Aim: the biaxial strain in its plane that brings the ionisation energy of WMoS4 (single layer) to 5.695 eV, within 0.010 eV. Method: PBE in VASP 6.6.1. My calculations are restricted to the settings 0, +1, +2 and +4 %, so I cannot evaluate any value in between.

The first run, at +4 %, gives 5.581 eV.

I began at the extreme setting of the range. That result fell short of the target, which leaves only the settings on one side. With +2 % I get 5.691 eV. This is within the tolerance, so I stop here.